## Search among crystals that contain lithium for a given volume per atom

Question: which of 15 crystals that contain lithium has a volume per atom of 19.87 Å³, within 0.50 Å³? The volume per atom is calculated with PBEsol in VASP, one candidate at a time. Each candidate is listed with its mean atomic mass, which is already known.

\begin{tabular}{lrr}
\hline
candidate & structure & mean atomic mass (u) \\
\hline
LiAuS2 & Pnnm & 67 \\
LiFeSe2 & P6\_3mc & 55 \\
KLiCu2Te2 & P-3m1 & 71 \\
Li2ScInO4 & P-3m1 & 30 \\
Li2Be2SbAs & P-6m2 & 38 \\
Li5ReO6 & C2/m & 26 \\
LiMgGa2 & P2/m & 43 \\
CaLi2MgAsPO8 & P3 & 22 \\
LiZnH2 & P4/mmm & 19 \\
Li4Cd2SiGeO8 & Pm & 30 \\
Li2VSeS & Cmm2 & 35 \\
Li2SiPbO4 & P3\_121 & 39 \\
Li3P & Fm-3m & 13 \\
Cs4LiFeBr8 & P4/mmm & 88 \\
Li2GeO3 & Cmc2\_1 & 22 \\
\hline
\end{tabular}

In earlier results for crystals that contain lithium, mean atomic mass and volume per atom mostly rise together, with a higher mean atomic mass corresponding to a larger volume per atom. Candidates are chosen accordingly. Starting with LiFeSe2 gives 16.24 Å³. The value is below the target. The next candidate, LiAuS2, has a higher mean atomic mass (67 u) and gives 18.71 Å³. Linear estimate from the last two points: target at a mean atomic mass of about 73 u. Closest remaining candidate: KLiCu2Te2, at 71 u. Result: 22.51 Å³. The closest result was that of LiAuS2, 18.71 Å³. By the computed values and the search rule, the wanted mean atomic mass lies between 67 u and 71 u. The list of untried candidates contains none in this range, and the search ends here without a match.